A crystal with the wanted electron affinity among films that contain phosphorus

The question is which of 11 films that contain phosphorus has an electron affinity of 4.00 eV, within 0.05 eV. I calculate the electron affinity with HSE06 in VASP, one candidate at a time. I relaxed the crystal structures beforehand with PBE, a different method from the one behind these values.

Here is the band gap for each candidate, as known from earlier calculations.

```
candidate          crystal structure                     film  band gap (eV)
Al4InAs2P3(010)                   Cm                    6.0 Å           1.14
Al5SbAsP3(100)                     –   8 Å, Sb at the surface           1.90
AlGaPN(11-20)                   P3m1                    3.5 Å           3.31
AlB2AsP2(11-20)                 P3m1                    7.0 Å           1.51
Al3GaAs3P(11-20)                 R3m                   10.0 Å           1.52
AlInAsP(11-20)                   R3m                    4.1 Å           2.66
AlIn2P3(11-20)                  P3m1                    6.2 Å           1.37
YPb2BiP2S2(110)                    –  12 Å, Bi at the surface           0.18
Al4SbAsP2(010)                    Cm                    8.1 Å           1.79
Al5B5As8P2(11-20)                  –    9 Å, P at the surface           1.03
Al2PN(11-20)                    P3m1                    7.0 Å           2.40
```

The choice follows a trend from earlier results for films that contain phosphorus: a larger band gap mostly comes with a smaller electron affinity.

My first calculation is for AlGaPN(11-20) and gives 2.86 eV.

The result falls short, so a crystal with a smaller band gap comes next. For Al3GaAs3P(11-20) (1.52 eV) I get 4.26 eV.

Going by a straight line through the last two results, the target lies near a band gap of 1.85 eV. The closest remaining candidate is Al5SbAsP3(100), at 1.90 eV, which gives 4.00 eV.

That is within the tolerance, so this is the crystal the search was for.